The task: find the biaxial strain in the (001) plane at which Sr2AsF (P4/mmm) has a mean nearest-neighbour distance of 2.634 Å, within 0.003 Å. We calculate with PBEsol in VASP. We restrict the search to -3, -2, -1 and 0 %, since these are the only settings at which a run is possible.

We start with 0 % and obtain 2.681 Å.

The last value is too high, and stretching a crystal usually moves its atoms apart. So we step to -1 %, where the calculation returns 2.658 Å.

We fit a straight line to the last two runs and read off about -2.0 %. The run at -2 %, nearest to that, gives 2.635 Å.

This result meets the target within the tolerance, and the search ends.